### Crystals that contain hydrogen selected by their shear modulus

Among 12 crystals that contain hydrogen, we search for one whose shear modulus equals 9.61 GPa to within 2.00 GPa. Each candidate is calculated in turn with MACE-MPA-0+D3(BJ) in MACE 0.3.16.

Earlier calculations provide the formation energy for all of the candidates, summarised in the table that follows.

```
candidate       structure  formation energy (eV/atom)
NaCa2LiSi2H2O8         P1                       −2.68
MgZnH4O4             C2/m                       −1.63
AgAsH4O4             P2/m                       −0.88
La2HSe2I             Pmm2                       −1.68
LiBH8O7               P-1                       −1.44
MgZnH4O4             P2/m                       −1.63
MgH2O2              P-3m1                       −1.95
K4NiPtH4           P4/mmm                       −0.19
LiHO                  R3m                       −1.68
Na2ScH4ClO4        P4/nmm                       −1.89
Li2PdH4            I4/mmm                       −0.38
AlHO2              Pmn2_1                       −2.52
```

For crystals that contain hydrogen, earlier results indicate that the shear modulus is mostly lower where the formation energy is higher. This relation helps in choosing which candidate to try.

We begin with Li2PdH4, for which the calculation gives 15.62 GPa. Being above the target, this result leads us to K4NiPtH4, which has a higher formation energy of −0.19 eV/atom. The calculation returns 9.01 GPa. The search thus ends with this crystal, which matches the target of 9.61 GPa within the tolerance. In total it took two runs.